# Ba2HfTiO6 (Fm-3m): dependence of the minimum optical phonon frequency on shear strain between [110] and [001]

Calculations with PBEsol in VASP 6.6.1 were used to find the shear strain between [110] and [001] that brings the minimum optical phonon frequency of Ba2HfTiO6 (Fm-3m) to 111 cm⁻¹ within 1 cm⁻¹. Calculations are available only at 0, +1.5, +3 and +4.5 %.

At 0 %, the first calculation yields 119 cm⁻¹.

A value that is too high at the very end of the range leaves only the settings on one side to be tried, and the search accordingly moved to +3 %, where the result was 111 cm⁻¹. With this result inside the tolerance, the search is complete. It required two runs.